# Finding the biaxial strain in the (001) plane at which ScFeAu2O4 (C2/m) reaches a given volume per atom

The problem is to find the biaxial strain in the (001) plane at which the volume per atom of ScFeAu2O4 (C2/m) reaches 13.61 Å³, within 0.02 Å³. Calculations with SevenNet-0 in SevenNet 0.13.0 are used to answer it. The admissible settings for a run are -1, -0.5, 0, +0.5 and +1 %. No other values can be treated.

A first calculation at -1 % gives a value of 13.43 Å³.

We know from physics that stretching a crystal usually gives it more volume. With the present value too low, the appropriate next setting is 0 %, and the calculation there gives 13.61 Å³. This lies within the tolerance of the target, and the search ends here after two runs.